## Locating a chosen bulk modulus among crystals of space group F-43m that contain silicon

Which of 13 crystals of space group F-43m that contain silicon reaches a bulk modulus of 155.99 GPa, within 5.00 GPa? We answer by computing candidates in turn with PET-OMat-S in UPET. The table gives the volume per atom of the candidates, taken from earlier calculations.

```
candidate  volume per atom (Å³)
Ni4SiGeO8                 9.911
Zr5SiN8                  12.868
SiGe5N8                   9.918
Ti2CoSi                  13.624
HfSiO4                   23.341
TiSiO4                   20.973
Hf5SiN8                  12.505
CoW2Si                   13.960
Mn2CoSi                  11.149
BeFeNiSi                  9.812
SiGeO4                   19.172
ZrSiO4                   23.758
MnAlCoSi                 11.174
```

Among crystals of space group F-43m that contain silicon, those with a larger volume per atom mostly have a lower bulk modulus, according to earlier results. The search uses this trend.

1. We compute Mn2CoSi first and obtain 211.18 GPa.
2. The value lies above the target, so we move to a larger volume per atom. SiGeO4 has 19.172 Å³ and gives 126.94 GPa.
3. Since the value is below the target, we try Ti2CoSi, with a smaller volume per atom of 13.624 Å³. This gives 154.37 GPa.

This lies within the tolerance, so this crystal is the one looked for.